I wanted to know at which pressure the band gap of MgZnO2 (C2/m) reaches 3.18 eV, within 0.02 eV. I answered this with calculations using r2SCAN in VASP 6.6.1. I can only run the calculation at the following settings: 0, 2.5, 5, 7.5 and 10 GPa.

I started at 0 GPa, which gives 2.94 eV.
At the extreme setting used first, the result was too low. I therefore turned to the remaining side and ran 2.5 GPa, which gives 3.02 eV.
A straight line through the two latest runs points to about 7.5 GPa. The nearest available setting is 7.5 GPa, where I obtained 3.18 eV.
That result lies close enough to the target of 3.18 eV, and the search stops after three runs.